# Search over biaxial strain in the (0001) plane for a target in-plane stress in HfSiC2 (R3m)

The search described below seeks the biaxial strain in the (0001) plane at which HfSiC2 (R3m) has an in-plane stress of -7.611 GPa, within 0.700 GPa, with every run done with PBEsol in GPAW 26.7.0. Runs are available at -2, -1, +1 and +2 % and at no other settings, which means the setting in question can only be one of these.

The initial run is made at +2 % and gives 6.213 GPa.

It is known that more stretching needs more tensile stress. With the current value too high, this pointed the search toward -1 %, and the run there gave -3.552 GPa.

From a straight line through the last two runs, the target should be reached at about -2.2 %. The next run is therefore made at -2 %, the nearest setting available, and gives -7.430 GPa.

Since the value is within the tolerance, the search ends at this run, having used three runs in total.